Among 9 crystals that contain cobalt, one with a Fermi velocity of 3.8 ×10⁵ m/s (tolerance 0.1 ×10⁵ m/s) is sought. Each candidate is calculated in turn with revPBE in GPAW 26.7.0. The geometries come from an earlier relaxation with PBE. The table gives the known mean atomic mass for every candidate.

```
candidate,mean atomic mass (u)
InCo2Sb (P-6m2),88.61
ZnFe2Co (P4/mmm),59.00
AlInCoRu (P4mm),75.45
Co2AgRh (P3m1),82.16
FeCo2Pd (P4mm),70.03
TiVCo2 (Pmm2),54.17
MnCoPd2 (Pmmm),81.68
Fe2CoSi (P4/mmm),49.68
YCoC2 (Amm2),42.97
```

In earlier results for crystals that contain cobalt, mean atomic masses and Fermi velocities mostly rise together, a higher mean atomic mass going with a higher Fermi velocity. This guides the choice. The first run, for FeCo2Pd, gives 3.4 ×10⁵ m/s. Below the target, so a higher mean atomic mass is needed: MnCoPd2, at 81.68 u, gives 3.1 ×10⁵ m/s. The result for MnCoPd2 moved away from the target, against the rule of thumb, so mean atomic mass is not all that counts. The search continues. Since the value is too low, the next crystal needs a higher mean atomic mass. InCo2Sb has a mean atomic mass of 88.61 u. Its calculated value is 4.2 ×10⁵ m/s. The last two results, joined by a straight line, point to a mean atomic mass near 86.09 u. Co2AgRh, at 82.16 u, comes nearest and gives 3.8 ×10⁵ m/s. This is the crystal sought. The search took four runs.